To identify which of 9 crystals that contain silicon has a Fermi velocity of 2.6 ×10⁵ m/s, within 0.4 ×10⁵ m/s, candidates are calculated singly with PBEsol+SOC in VASP 6.6.1. The crystal structures had been relaxed beforehand with PBEsol.

For every candidate, the mean atomic mass is known in advance, as listed here.

| candidate | structure | mean atomic mass (u) |
|---|---|---|
| SiGe | NiAs type | 50 |
| Si2GeC | P-4m2 | 35 |
| HfSiGe2 | R3m | 88 |
| ZrMoSi2 | R-3m | 61 |
| ZrSiGe2 | R3m | 66 |
| ZrNbSi2 | R-3m | 60 |
| Si2Sn | antifluorite | 58 |
| ZrTaSi2 | R-3m | 82 |
| TaSiGe2 | R3m | 89 |

Among crystals that contain silicon, those with a higher mean atomic mass have mostly had a lower Fermi velocity in earlier results, and the search uses this as a guide.

For SiGe, the first candidate, the Fermi velocity comes out as 11.2 ×10⁵ m/s. Too high. Moving to a higher mean atomic mass, the next candidate is TaSiGe2 (89 u), with a result of 2.8 ×10⁵ m/s. This crystal therefore meets the criterion, and the search stops after two runs.